# Searching crystals that contain tin for a target minimum direct gap

I looked for a crystal among 12 crystals that contain tin with a minimum direct gap of 1.04 eV, give or take 0.08 eV. Each candidate was calculated in turn with PBE in CP2K.

For each candidate, the formation energy from earlier calculations is as follows.

```json
[
  {"candidate": "SiSnSe4 (I-4)", "formation energy (eV/atom)": -0.368},
  {"candidate": "SnCO4 (C2/m)", "formation energy (eV/atom)": -0.878},
  {"candidate": "Mg2ZrSnS6 (R3)", "formation energy (eV/atom)": -1.069},
  {"candidate": "Si7Sn (P-43m)", "formation energy (eV/atom)": 0.092},
  {"candidate": "Zn5SnSe3S3 (P3m1)", "formation energy (eV/atom)": -0.642},
  {"candidate": "SiSnCO6 (P2)", "formation energy (eV/atom)": -1.461},
  {"candidate": "Ge4Sn3Te7 (C2/m)", "formation energy (eV/atom)": -0.166},
  {"candidate": "SrZnSn2O6 (P4/mmm)", "formation energy (eV/atom)": -1.357},
  {"candidate": "LiAlSn2P4 (I-4)", "formation energy (eV/atom)": -0.307},
  {"candidate": "Ti2SnPbO6 (P4mm)", "formation energy (eV/atom)": -2.294},
  {"candidate": "KLiSnN2 (P-4m2)", "formation energy (eV/atom)": 0.000},
  {"candidate": "SiGe2SnS5 (Cm)", "formation energy (eV/atom)": -0.269}
]
```

Earlier results for crystals that contain tin show that those with a higher formation energy mostly have a smaller minimum direct gap. I used this to guide the choice.

I started with Si7Sn, which gives 0.25 eV. To bring the value up I chose Zn5SnSe3S3, with a lower formation energy (-0.642 eV/atom). It gives 0.98 eV. This crystal is the match, and the search is finished after two runs.